**Strain along [0001] under uniaxial stress needed for a target volume per atom in PdSe (NiAs type)**

PdSe (NiAs type): vary strain along [0001] under uniaxial stress until the volume per atom is 18.46 Å³ (tolerance 0.01 Å³). Calculated with r2SCAN using VASP. Runs are available only at -1, 0, +1 and +2 %.

Run 1, at 0 %: 18.42 Å³.

+2 % was chosen next because stretching a crystal usually gives it more volume and the value so far is too low. It gives 18.50 Å³.

A line through the last two results gives about +1.0 %. Nearest setting is +1 %, result 18.46 Å³.

At +1 %: 18.46 Å³. Meets 18.46 Å³. Search closed after three runs.